Search over 14 crystals of space group P3m1 that contain arsenic for a band gap of 0.402 eV within 0.040 eV. Method: LDA in FLEUR MaX-R8.1, one candidate per run. All structures had been relaxed with PBEsol first. The table gives the known mean atomic mass for every candidate.

\begin{tabular}{lr}
\hline
candidate & mean atomic mass (u) \\
\hline
Al2GaSb2As & 73.7 \\
Ca4SbAsSe & 62.3 \\
In3AsP2 & 80.2 \\
Al5InAs6 & 58.3 \\
Ga3As2P & 65.0 \\
Al2BAs3 & 48.3 \\
BAsPN & 32.7 \\
Al2AsP & 40.0 \\
Ga3AlAs4 & 67.0 \\
Ga3Sb2As & 87.9 \\
AlSb2AsP2 & 67.9 \\
Ga3AsP2 & 57.7 \\
AlInAsP & 61.9 \\
Al3SbAs2 & 58.8 \\
\hline
\end{tabular}

Earlier results for crystals of space group P3m1 that contain arsenic show that those with a higher mean atomic mass mostly have a smaller band gap. This guides the choice.

First: In3AsP2, giving 0.000 eV.

Too low. Next is AlSb2AsP2, whose mean atomic mass is lower (67.9 u). Result: 0.000 eV.

Too low, hence Ga3AsP2, with mean atomic mass 57.7 u, which is lower. It gives 1.052 eV.

Linear estimate from the last two results: mean atomic mass about 64.0 u. Closest remaining: Ga3As2P at 65.0 u, result 0.626 eV.

By a straight line through the last two results, the target lies at a mean atomic mass of about 68.8 u, so Ga3AlAs4 (67.0 u) is next: 0.388 eV.

So this crystal is the one sought.